## Crystals of space group I4/mmm: search for a given effective electron mass

The question was which of 9 crystals of space group I4/mmm has an effective electron mass of 0.484 mₑ, within 0.010 mₑ. We calculated the effective electron mass for one candidate at a time with PBE in the unnamed plane-wave code. Values of band gap for all candidates were available from earlier calculations:

| candidate | band gap (eV) |
|---|---|
| Cs2HgPdI6 | 0.9 |
| YSc2GaN4 | 0.6 |
| CaPb2Cl6 | 2.5 |
| Na4LiF5 | 6.1 |
| Sr2CaCl6 | 4.1 |
| Rb2HgPdI6 | 0.9 |
| ZnPb2Cl6 | 2.1 |
| Sc3Al2N5 | 0.3 |
| Na4MgTe2Cl2 | 0.7 |

The choice followed earlier results for crystals of space group I4/mmm, in which a larger band gap was mostly accompanied by a larger effective electron mass.

The first candidate was CaPb2Cl6, and its effective electron mass came out as 0.765 mₑ.

Too high. The next candidate, Sc3Al2N5, had a smaller band gap of 0.3 eV and came out at 0.220 mₑ.

This was too low, so a crystal with a larger band gap came next: Cs2HgPdI6, whose band gap is 0.9 eV. It gave 0.483 mₑ.

This was the crystal we were looking for, so the search ended after three runs.